## Locating the biaxial strain in the (0001) plane that yields the required in-plane stress in GeO2 (P3_121)

The in-plane stress of GeO2 (P3_121) is calculated at several values of biaxial strain in the (0001) plane with PBEsol in the unnamed plane-wave code, until it reaches 0.94 GPa to within 0.20 GPa. Results can only be obtained for -3, -1.5, +1.5 and +3 %.

The initial calculation, at +3 %, returns 1.84 GPa. At this stage the result is too high. It is known that more stretching needs more tensile stress, so the search moved to +1.5 %, which gave 0.98 GPa. That is close enough to the target of 0.94 GPa, and the search stops after two runs.